## Tuning the mean nearest-neighbour distance of Nb2CN (Imm2) through the thickness of a film with (100) faces

Aim: find the thickness of a film with (100) faces at which Nb2CN (Imm2) has a mean nearest-neighbour distance of 2.1006 Å, within 0.0030 Å, using PBE in Quantum ESPRESSO 7.5. Runs are possible only at 4.5, 6, 7.5 and 9 Å.

The first run, at 9 Å, gives 2.1517 Å. Because the first run already sits at the end of the available range and its result is too high, the search continues on the one remaining side with 7.5 Å, which yields 2.1402 Å. The last step went the right way but not far enough, so the next run goes further, to 4.5 Å: 2.1002 Å. This is within tolerance of the target, so the search ends.

Below are all runs from this page, in the order they were made.

| thickness (Å) | mean nearest-neighbour distance (Å) |
|---|---|
| 9 | 2.1517 |
| 7.5 | 2.1402 |
| 4.5 | 2.1002 |